At which biaxial strain in the (001) plane does the in-plane stress of ZnCd3Se2S2 (Pm) come to -1.643 GPa, within 0.300 GPa? We answered this with Stillinger-Weber calculations in LAMMPS. Only -2.4, -1.2, +1.2 and +2.4 % are available as settings for the runs.

Starting at +2.4 %, we obtain 3.009 GPa.

It is known that more stretching needs more tensile stress. The result so far was too high, so the next setting was -1.2 %. This gave -1.675 GPa.

This lies within the tolerance, which ends the search after two runs.

From interpolation between the runs, we estimate that -1.643 GPa is met exactly at about -1.18 %.